GFN1-xTB calculations in tblite 0.8.0 are used to find the biaxial strain in the (0001) plane that gives SiGe2Sn (P3m1) a mean nearest-neighbour distance of 2.4938 Å. A result within 0.0010 Å counts as a match. Only -1.5, -0.75, 0, +0.75 and +1.5 % can be used as settings.

At 0 %, the first result is 2.5024 Å. So far the result is too high. Since stretching a crystal usually moves its atoms apart, the search moves to -0.75 %. The value there is 2.4982 Å.

By a straight line through the last two results, the target lies at about -1.54 %. -1.5 % is the nearest setting that can be used. It gives 2.4939 Å. The result meets the target within the tolerance. No further runs are needed.